Step by step: screening crystals of space group R-3m for their band gap

Using TPSS in VASP 6.6.1, we calculate the band gap of one candidate at a time, looking among 10 crystals of space group R-3m for one that gives 0.874 eV within 0.040 eV.

The table below lists the mean nearest-neighbour distance of each candidate, taken from earlier calculations.

\begin{tabular}{lr}
\hline
candidate & mean nearest-neighbour distance (Å) \\
\hline
AlSb & 3.10 \\
CaZrSb2 & 3.00 \\
YSc2InN4 & 2.30 \\
CdPbSe2 & 2.93 \\
YAlN2 & 2.21 \\
ZnGeN2 & 2.09 \\
Pb2SeS & 3.02 \\
Mg6Sb3As & 2.75 \\
ScInN2 & 2.28 \\
Pb2TeSe & 3.16 \\
\hline
\end{tabular}

Earlier results for crystals of space group R-3m show that those with a larger mean nearest-neighbour distance mostly have a smaller band gap. We can use this to guide our choice. We start with AlSb. The calculation gives 0.000 eV. Since the value falls short, we look for a smaller mean nearest-neighbour distance. YSc2InN4 has 2.30 Å, and its result is 0.754 eV. If the mean nearest-neighbour distance and the result were linked by a straight line, the target would sit at about 2.17 Å. We choose YAlN2, whose mean nearest-neighbour distance of 2.21 Å is closest, and get 0.666 eV. With YAlN2, the search moved away from the target despite the rule of thumb. The mean nearest-neighbour distance does not decide everything, and we continue. We are below the target, so we go to ZnGeN2, whose mean nearest-neighbour distance of 2.09 Å is smaller. This gives 0.895 eV. This crystal matches the target closely enough, and the search is complete.